This search looks for a crystal with an effective electron mass of 0.46 mₑ, within 0.04 mₑ, among 12 crystals of space group Cm. Each candidate is calculated separately with PBE as implemented in VASP 6.6.1. The band gap of each candidate is known from earlier calculations and is listed below.

| candidate | band gap (eV) |
|---|---|
| BaMgCl2F2 | 5.26 |
| YScGa4N6 | 2.54 |
| Al4Ga3InAs2P6 | 1.26 |
| GaIn2P3 | 0.66 |
| Zn3Al2GaTl3O12 | 0.65 |
| Mg3In2SiO8 | 2.24 |
| Zn6CdHgSe8 | 0.42 |
| ZnCd4Te2Se2S | 0.37 |
| ScGaO3 | 2.74 |
| AlGa7As7P | 0.44 |
| La2LuY3O9 | 3.64 |
| ZnCdPb4O6 | 1.44 |

Within crystals of space group Cm, earlier results associate a larger band gap mostly with a larger effective electron mass, which guides the choice.

1. Starting with Mg3In2SiO8, the calculated effective electron mass is 0.30 mₑ.
2. With the value too low, the next choice is ScGaO3, whose band gap of 2.74 eV is larger. The calculation gives 0.40 mₑ.
3. As the result lies below the target, La2LuY3O9 is chosen next for its larger band gap of 3.64 eV. It yields 1.15 mₑ.

The search ends without a match. Given the results so far and the rule that guided the search, the wanted crystal should have a band gap between 2.74 eV and 3.64 eV, yet none of the untried candidates falls in that interval. The closest result was that of ScGaO3, at 0.40 mₑ.